Searching among crystals of space group Pm-3m for a crystal with a chosen density

This search looks among 9 crystals of space group Pm-3m for a density of 3.7 g/cm³ within 0.2 g/cm³. Each candidate is calculated in turn with PET-OMat-S in UPET 0.3.1.

Below, each candidate is listed with its known mean atomic mass.

\begin{tabular}{lr}
\hline
candidate & mean atomic mass (u) \\
\hline
Sc3MnS4 & 39.76 \\
SrEu3O4 & 75.94 \\
Fe3SnC & 59.65 \\
La3MnBr3 & 101.63 \\
Y4P3N & 57.82 \\
Ca3BiP & 72.04 \\
Mg3H3N & 12.85 \\
Hf3NbC4 & 84.55 \\
Al4Te3S & 65.35 \\
\hline
\end{tabular}

Among crystals of space group Pm-3m, a higher mean atomic mass has mostly gone with a higher density in earlier results, and the choice here follows this.

1. For the first candidate, Hf3NbC4, the density comes out at 11.5 g/cm³.
2. Since the result is too high, Mg3H3N is chosen next for its lower mean atomic mass of 12.85 u, and it gives 2.0 g/cm³.
3. The value lies below the target. A candidate with a higher mean atomic mass is needed. Sc3MnS4, at 39.76 u, gives 3.7 g/cm³.

The search is complete after three runs, since this crystal meets the target.